## Finding the biaxial strain in the (010) plane that gives TiMo3Se4S4 (Pmm2) a chosen mean nearest-neighbour distance

At which biaxial strain in the (010) plane does the mean nearest-neighbour distance of TiMo3Se4S4 (Pmm2) reach 2.4835 Å, within 0.0010 Å? We answer this with r2SCAN+rVV10 calculations in VASP 6.6.1. The calculations cover only the settings 0, +1, +2 and +3 %.

We begin at +1 % and obtain 2.4758 Å.

The value so far is too low. Since stretching a crystal usually moves its atoms apart, the next run moves to +3 %, which gives 2.4922 Å.

From a linear estimate through the last two points, the target lies at about +1.9 %. At +2 %, the closest available setting, the calculation gives 2.4838 Å.

After three runs, the setting +2 % yields 2.4838 Å and so meets the target.

All runs from the preceding discussion appear in the table below in the order of their execution.

| strain (%) | mean nearest-neighbour distance (Å) |
|---|---|
| 1 | 2.4758 |
| 3 | 2.4922 |
| 2 | 2.4838 |